There are 11 crystals that contain hafnium to choose from. The target is an extinction coefficient at 193 nm of 1.730, with a tolerance of 0.070. The candidates are calculated one after another with r2SCAN in VASP. The next table shows one value per candidate. It is the band gap, taken from earlier calculations.

\begin{tabular}{lrr}
\hline
candidate & structure & band gap (eV) \\
\hline
ZrHf2N2 & R3m & 0.00 \\
BaHfN2O8 & P-3m1 & 3.73 \\
BaHfP2O8 & P-3m1 & 5.14 \\
HfPbO3 & cubic perovskite & 2.93 \\
Zr2HfTiN2 & Amm2 & 0.00 \\
HfGeO3 & cubic perovskite & 1.78 \\
BaHfAs2O8 & P-3m1 & 4.58 \\
Zr3HfO8 & I-42m & 4.69 \\
Ba2ZrHfO6 & P4/mmm & 3.83 \\
Hf3NbAl12 & Im-3m & 0.00 \\
Hf5Si3 & P6\_3/mcm & 0.00 \\
\hline
\end{tabular}

We use a trend to guide the search. For crystals that contain hafnium, earlier results link a larger band gap to a lower extinction coefficient at 193 nm in most cases.

1. I started with Hf3NbAl12. The calculation gives 2.876.
2. The value lies above the target. A crystal with a larger band gap is therefore next. This is HfPbO3, at 2.93 eV. The result is 1.651.
3. This is too low. The next choice is HfGeO3, which has a smaller band gap of 1.78 eV. Its result is 1.662.

HfGeO3 meets the target with 1.662. This took three runs.